Which of 11 crystals that contain aluminium has an elastic constant C12 of 56 GPa, within 5 GPa? The elastic constant C12 is calculated for one candidate at a time with LDA in the unnamed code.

For each candidate, the table lists the formation energy obtained in earlier calculations.

| candidate | structure | formation energy (eV/atom) |
|---|---|---|
| LaYAl2O6 | P4/mmm | -3.66 |
| ScAlO3 | P6_3/mmc | -3.65 |
| Al2AsP | P3m1 | -0.53 |
| AlFe7 | I4/mmm | -0.11 |
| Al3Co | P4/mmm | -0.31 |
| ScAl2GaO6 | R3 | -3.20 |
| AlInO3 | R3c | -2.60 |
| AlAs | wurtzite | -0.47 |
| Al3InN4 | Pm-3m | -0.94 |
| LuAl2BiO6 | P4/mmm | -2.93 |
| MgSc4Al2Cd | R-3m | -0.36 |

The choice of candidates is guided by a trend seen in earlier results for crystals that contain aluminium: where the formation energy is higher, the elastic constant C12 is mostly lower.

Candidate 1 is LuAl2BiO6, giving 143 GPa. The value is too high, so the search turns to a higher formation energy: Al2AsP, at -0.53 eV/atom, gives 53 GPa. This crystal is the one that was looked for, so the search ends here.